**Finding the biaxial strain in the (001) plane that gives NbVZnCdO7 (P1) a target band gap**

For NbVZnCdO7 (P1), we search for the biaxial strain in the (001) plane that gives a band gap of 2.890 eV within 0.005 eV, using PBE in the unnamed plane-wave code. For this question, the data set offers runs at -3, -2, -1 and 0 % and nowhere else.

We start at 0 % and obtain 2.864 eV. The search opens at the extreme setting, and the result falls short of the target. Settings on one side are all that is left, and the next run, at -2 %, yields 2.925 eV. A straight line through the two latest runs hits the target at roughly -0.9 %. At -1 %, the nearest available setting, the result is 2.893 eV. The target, 2.890 eV, is reached within the tolerance, and the search stops.